# Finding the thickness of a film with (110) faces at which ZnS (zinc blende) has a given band gap

We want the band gap of ZnS (zinc blende) to be 2.880 eV, within 0.020 eV. The question is which thickness of a film with (110) faces gives this. Calculations with r2SCAN in GPAW answer it. Only the following settings can be computed: 3.9, 7.7, 11.6 and 15.4 Å.

At 11.6 Å, the first calculation gives 2.917 eV. The value is above the target. We do not yet know the direction. A second run at 3.9 Å gives 3.342 eV.

The last step went the wrong way. So the next run is at 15.4 Å, on the other side. It gives 2.867 eV. The result lies within the tolerance. We are done after three runs.